For LuIr (CsCl type), the biaxial strain in the (001) plane giving a density of 16.195 g/cm³, within 0.010 g/cm³, is located through PET-OMat-S calculations in UPET. The answer must come from runs at -0.5, 0, +0.5 and +1 %, since these are the only settings that can be computed.

A first calculation at 0 % yields 16.165 g/cm³.

The current value is too low, and stretching a crystal usually lowers its density. The search therefore moves to −0.5 %. The result there is 16.222 g/cm³.

Look at −0.5 % and 0 %. No other setting lies between them. The target of 16.195 g/cm³ falls between their results. But both results miss the tolerance. So the search ends with −0.5 % as the closest, at 16.222 g/cm³. Drawing a straight line between the two results gives about −0.26 %.